Screening films with (010) faces that contain oxygen by ionisation energy

Among 10 films with (010) faces that contain oxygen, we look for an ionisation energy of 8.2 eV within 0.2 eV, computing each candidate with r2SCAN in the unnamed plane-wave code.

The following table gives the mean nearest-neighbour distance of the candidates, as obtained in earlier calculations.

```
candidate	crystal structure	film	mean nearest-neighbour distance (Å)
SrSO3(010)	P2_1/m	10.5 Å	1.73
Cd2Ag3BiO6(010)	C2/m	5.1 Å	2.09
TiO2(010)	Pbca	13.9 Å	1.87
Na2LiRh3O6(010)	C2/m	9.4 Å	2.05
SiO2(010)	Pna2_1	7.1 Å	1.57
MgZn2O3(010)	Imm2	4.9 Å	1.88
Ba3MoO6(010)	C2/m	6.0 Å	2.11
Li3Al2GaO6(010)	C2/m	8.5 Å	1.88
SiGeO4(010)	P2_1/c	8.7 Å	1.76
TaGaO4(010)	P2/c	16.7 Å	1.90
```

Among films with (010) faces that contain oxygen, a larger mean nearest-neighbour distance has mostly gone together with a lower ionisation energy in earlier results, and the search makes use of this. We begin with Na2LiRh3O6(010) and find 3.6 eV. To raise the result, we pick SiO2(010), whose mean nearest-neighbour distance is smaller at 1.57 Å. The calculation gives 8.2 eV. The result lies within the tolerance. We take this crystal as the answer and end the search.